Selection of a crystal by formation energy from crystals that contain barium

We sought, among 15 crystals that contain barium, a crystal with a formation energy of -0.869 eV/atom to within 0.080 eV/atom. Candidates were calculated one after another with PBE using CP2K.

For each candidate, the mean nearest-neighbour distance is already available from earlier calculations and is given in the table below.

| candidate | mean nearest-neighbour distance (Å) |
|---|---|
| BaSrHfSnO6 (I-4) | 2.212 |
| Ba2TaSnO6 (P4/mmm) | 2.231 |
| Ba2HfVO6 (P4/mmm) | 2.185 |
| BaPb3Se2S2 (R-3m) | 3.094 |
| KBa4Sb3O (I4/mcm) | 2.911 |
| Ba2SnPbO6 (Fm-3m) | 2.301 |
| Ba2SrIrO6 (Fm-3m) | 2.213 |
| Ba2NbAlO6 (P4/mmm) | 2.161 |
| BaCaHf2O6 (P4/mmm) | 2.225 |
| Ba2CaReS6 (I4/m) | 2.576 |
| Ba2TiRuO6 (Fm-3m) | 2.183 |
| BaPtGe (P2_13) | 2.739 |
| BaPbSO (R3m) | 2.784 |
| BaHfMoO6 (F-43m) | 2.063 |
| BaTiTe3 (P6_3/mmc) | 3.002 |

The choice of candidates was guided by earlier results for crystals that contain barium, in which a larger mean nearest-neighbour distance mostly goes with a higher formation energy.

The search started with KBa4Sb3O, whose formation energy comes out as -1.334 eV/atom. As the result falls short of the target, we turned to a crystal with a larger mean nearest-neighbour distance, namely BaPb3Se2S2 (3.094 Å), which yields -0.903 eV/atom. The result lies within the tolerance, and this crystal is therefore the one sought.